I looked for the biaxial strain in the (10-10) plane at which Ta4MoC5 (R-3m) has a strain normal to the plane of −1.5 %, allowing 0.2 % either way, using CHGNet 0.3.0 in the chgnet package. Please keep in mind that the runs are restricted to -1.5, -0.75, +0.75 and +1.5 %.

A first run at +0.75 % gave a value of −1.0 %. With the result too high, I relied on the fact that a crystal that is stretched in a plane usually gets thinner across it. That points towards +1.5 %, which gave −2.1 %. The search ends without a suitable setting. Between the neighbouring settings +0.75 % and +1.5 %, the results enclose −1.5 %, yet both fall outside the tolerance. The nearest is +0.75 %, at −1.0 %, and linear interpolation places the target at roughly +1.09 %.